The aim of this search is to identify, among 9 crystals that contain cadmium, one whose formation energy equals -1.7137 eV/atom to within 0.0700 eV/atom. Each candidate was calculated individually with VASP 6.6.1 at the PBE level.

The candidates and their known mean atomic mass are as follows.

```
candidate  structure  mean atomic mass (u)
MgCd2Te2S       Imm2                    89
Ti2CdCo2      P4/mbm                    65
Li6CdCl8       Fm-3m                    29
Mg2TlCd        F-43m                    91
Li6CdO4     P4_2/nmc                    20
YCdGe       P6_3/mmc                    91
CdCu       CsCl type                    88
MgCdWMoO8         P2                    45
Zn4CdSe4S        R3m                    72
```

Among crystals that contain cadmium, a higher mean atomic mass has in earlier results mostly gone with a higher formation energy. The selection of candidates was guided accordingly.

For Mg2TlCd, taken first, the result is 0.0459 eV/atom. This is too high, so a crystal with a lower mean atomic mass was chosen next: Li6CdCl8, with a mean atomic mass of 29 u. It gives -1.6841 eV/atom. The search thus ends with this crystal, whose value agrees with the target of -1.7137 eV/atom within the tolerance.